# Finding a crystal with a set band gap among crystals that contain aluminium

For 17 crystals that contain aluminium, AM05 calculations in VASP determine the band gap one crystal at a time until one matches 3.3 eV within 0.1 eV.

Earlier calculations give the mean nearest-neighbour distance of each candidate, listed below.

| candidate | mean nearest-neighbour distance (Å) |
|---|---|
| GaAlAs2 (Cm) | 2.4544 |
| AlInP2 (R-3m) | 2.5778 |
| Al2Ga2InP5 (Imm2) | 2.3853 |
| Al3Ag (Cmmm) | 2.8247 |
| AlN (wurtzite) | 1.8909 |
| Sr2TaAlO6 (Fm-3m) | 2.0878 |
| LuYAl2O6 (P4/mmm) | 1.9835 |
| AlCu2 (Cmcm) | 2.5282 |
| Al4CuRh (I422) | 2.5354 |
| LiAlSe2 (I-42d) | 2.4411 |
| MgAlGaSe4 (I-4) | 2.4348 |
| GaAl3N4 (P-43m) | 1.9017 |
| Al2GaB3N6 (P3m1) | 1.6592 |
| LiAl (Fd-3m) | 2.7403 |
| TiAl (P4/mmm) | 2.7979 |
| TaAlIr2 (P4/mmm) | 2.6333 |
| Al2CO (P-6m2) | 1.9940 |

This trend holds for crystals that contain aluminium in earlier results: as the mean nearest-neighbour distance gets larger, the band gap mostly gets smaller. It guides which candidate comes next.

LiAlSe2 comes first and gives a band gap of 3.1 eV. Since the value is too low, we move to a smaller mean nearest-neighbour distance and calculate Al2Ga2InP5 (2.3853 Å), which yields 1.4 eV. The result for Al2Ga2InP5 moves away from the target, against the rule of thumb, so the mean nearest-neighbour distance is not all that counts. Since the value is too low, we move to a smaller mean nearest-neighbour distance and calculate LuYAl2O6 (1.9835 Å), which yields 2.9 eV. A linear estimate through the last two results gives a mean nearest-neighbour distance of about 1.8764 Å for the target. AlN, at 1.8909 Å, comes closest among those left and yields 4.2 eV. That is too high, so the next candidate has a larger mean nearest-neighbour distance: GaAl3N4, at 1.9017 Å. It gives 3.3 eV. With this result inside the tolerance, the search is complete.